The target was a density of 5.09 g/cm³ for Ni2RuSi6 (P-3m1), within 0.01 g/cm³, reached by varying the biaxial strain in the (0001) plane. The calculations used PBEsol in VASP 6.6.1. Runs were possible only at 0, +0.8, +1.6 and +2.4 %.

A first calculation at 0 % returned 5.25 g/cm³. It is known that stretching a crystal usually lowers its density. Because the current value was too high, +0.8 % was chosen next. It gave 5.20 g/cm³.

A straight line through the last two runs reached the target at about +2.56 %. The nearest available setting, +2.4 %, gave 5.09 g/cm³. This was within the tolerance, and the search for 5.09 g/cm³ ended after three runs.